**Tuning the minimum direct gap of LiFeN (P6_3mc) by varying the strain along [0001] under uniaxial stress**

The question was at which strain along [0001] under uniaxial stress LiFeN (P6_3mc) would have a minimum direct gap of 0.772 eV, to within 0.005 eV. Calculations with rSCAN in Quantum ESPRESSO 7.5 were used to answer it. All crystals had first been relaxed with PBEsol, and these structures were then used for the calculations. Because runs were possible at -1.5, -0.75, 0, +0.75 and +1.5 % only, the search was restricted to this set of settings.

At 0 %, the first calculation gave 0.720 eV.

The value was below the target. Since one run could not show the direction, a second run was made at +1.5 %, which gave 0.670 eV.

From a straight line through the two most recent runs, the target lay at about -1.56 %. The next run was made at -1.5 %, the nearest available setting, and gave 0.771 eV.

This met the target of 0.772 eV within the tolerance, so the search was complete.

The table below gives every run that was made, in the order in which it was done.

```
strain (%),minimum direct gap (eV)
0,0.720
1.5,0.670
-1.5,0.771
```